To see at which share of Nb replaced by Ta NbP (I4_1md) attains a volume per atom of 15.57 Å³, within 0.01 Å³, we run a sequence of calculations with PET-OMAD-S in UPET 0.3.1. We should keep in mind that runs can only be made at the following settings: 0, 25, 50, 75 and 100 %.

The first run, at 100 %, gives 15.45 Å³. The first run used a setting at one end of the available range, and its value came out too low. Only settings on one side remain, so the next run uses 50 %. It gives 15.51 Å³.

The last step went the right way but not far enough, so we go on to 25 %. This gives 15.54 Å³. We are closer, though not yet there. Continuing to 0 %, we find 15.57 Å³. That lies within the tolerance of the target, so the search ends here.